### Finding the biaxial strain in the (10-10) plane at which Cs3AgO (P6_3/mmc) reaches a target mean nearest-neighbour distance

We sought the biaxial strain in the (10-10) plane at which the mean nearest-neighbour distance of Cs3AgO (P6_3/mmc) reaches 3.011 Å, within 0.002 Å, using PBEsol calculations in VASP. Only the settings -3, -2, -1 and 0 % are accessible in the present set of runs.

At 0 %, the initial calculation yields 3.025 Å.

At this stage the result was too high. It is known that stretching a crystal usually moves its atoms apart, so -1 % was chosen next, giving 3.010 Å.

This lies within the tolerance, and the search for 3.011 Å ended after two runs.

Between the runs, interpolation places 3.011 Å at about -0.93 %.